Calculations with GFN1-xTB, done in tblite, are used to find the pressure at which the lattice parameter c of BN (P-6m2) comes to 6.04 Å, within a tolerance of 0.05 Å. For reference, the available settings are 0, 1.5, 3 and 6 GPa, and no others.

We begin at 6 GPa, which gives 5.74 Å. The value so far is too low. Since pressure usually shortens the lattice parameters, the next run moves to 1.5 GPa, which gives 6.28 Å. A linear estimate from the last two runs puts the target near 3.5 GPa. The closest setting that can be used is 3 GPa, and it gives 6.03 Å. The result meets the target within the tolerance, which ends the search after three runs.